### Refractive index of GaAlN2 (Cm) as a function of share of Ga replaced by In

Calculations with r2SCAN in the unnamed code are used to find the share of Ga replaced by In that brings the refractive index of GaAlN2 (Cm) to 2.26 within 0.01. Structural relaxation was carried out in advance with PBE, not with the method used for the values reported here. Calculations are available only at the following settings: 0, 33.3, 66.7 and 100 %.

The first run, at 100 %, gives 2.37. With the first run at the limit of the range giving too high a value, the remaining settings all lie on one side of it. Of these, 66.7 % is taken next. The result is 2.32. A straight line through the last two runs reaches the target at about 27 %. The nearest available setting is 33.3 %, which gives 2.26. The result agrees with the target of 2.26 within the tolerance, so no further runs are needed.